The question addressed was at what biaxial strain in the (0001) plane the volume per atom of Ti3P2S3 (P-62m) would be 16.833 Å³, with a tolerance of 0.020 Å³. It was answered by a series of PBE calculations in Quantum ESPRESSO. Only the settings -1.5, -1, -0.5 and 0 % were accessible to the calculations.

A first calculation was carried out at 0 % and gave 16.941 Å³.
The current value was too high, and because stretching a crystal usually gives it more volume, the search turned to the side this implied. At -1 % the result was 16.706 Å³.
The last two results, joined by a straight line, pointed to roughly -0.46 %. Since -0.5 % was the nearest available setting, the run was made there, giving 16.820 Å³.
The value was within the tolerance, so the search concluded after three runs.